TaNb5N6 (P-62m): matching a target mean nearest-neighbour distance through the share of Nb replaced by V

For TaNb5N6 (P-62m), we looked for the share of Nb replaced by V at which the mean nearest-neighbour distance was 2.090 Å, give or take 0.007 Å. We ran PBEsol in VASP at one setting after another. We could only run calculations at 0, 20, 60, 80 and 100 %, so we limited the search to these settings.

The first run, at 20 %, gave 2.150 Å. We were above the target and did not yet know the direction, so we tested 60 %. The result was 2.092 Å. Since this was close enough to the target of 2.090 Å, no further runs were needed.